Search for the strain along [0001] under uniaxial stress that sets the volume per atom of LuZn3As2P (P-6m2)

Using LDA in VASP, runs at several settings of the strain along [0001] under uniaxial stress are made until the volume per atom of LuZn3As2P (P-6m2) lies within 0.02 Å³ of 24.00 Å³. The available settings are limited to -1, -0.5, 0, +0.5 and +1 %.

The search begins at 0 %, with a result of 23.81 Å³. It is known that stretching a crystal usually gives it more volume. With the value so far too low, the search moves to +0.5 %, which yields 23.91 Å³. A straight line through the last two runs reaches the target at about +0.95 %. The nearest available setting is +1 %, which gives 24.01 Å³. The target value 24.00 Å³ is reached within the tolerance, which ends the search.